Tuning the volume per atom of Sr2HfTiO6 (P4/mmm) through the pressure

Our aim is a volume per atom of 12.02 Å³ for Sr2HfTiO6 (P4/mmm), within 0.04 Å³, by choosing the pressure. We find the right setting through PBEsol calculations done with Quantum ESPRESSO 7.5. Calculations can be run only at the settings 0, 3, 6, 9 and 12 GPa.

A first run at 6 GPa gives a value of 12.33 Å³. The result is too high. Physics helps with the next choice here: pressure lowers the volume per atom. Following this, we move to 12 GPa, which gives 12.00 Å³. With this, the target of 12.02 Å³ is met within the tolerance, and we stop.